## Search among crystals of two elements for a target minimum direct gap

PBE calculations in Quantum ESPRESSO 7.5 are run one candidate at a time to find which of 11 crystals of two elements has a minimum direct gap of 4.7 eV, within 0.2 eV.

For the candidates, earlier calculations provide the formation energy listed here.

```
candidate     structure  formation energy (eV/atom)
Si3Ge7              R3m                       0.020
Sr2Si      antifluorite                      -0.353
Hf8O13              R-3                      -3.078
PbS           rock salt                      -0.556
Li2S       antifluorite                      -1.360
Lu2O3              R-3c                      -3.650
MnP4                P-1                      -0.400
ZrO2             P3_121                      -3.189
CaSe          rock salt                      -2.030
Li2O       antifluorite                      -1.851
AlN            wurtzite                      -1.388
```

Among crystals of two elements, a higher formation energy has mostly gone with a smaller minimum direct gap in earlier results. The search uses this as a guide.

1. PbS is the first candidate. Its minimum direct gap is 0.5 eV.
2. Since the result is too low, ZrO2 is chosen for its lower formation energy (-3.189 eV/atom). It gives 4.7 eV.

This matches the target of 4.7 eV within the tolerance, and after two runs the crystal sought has been found.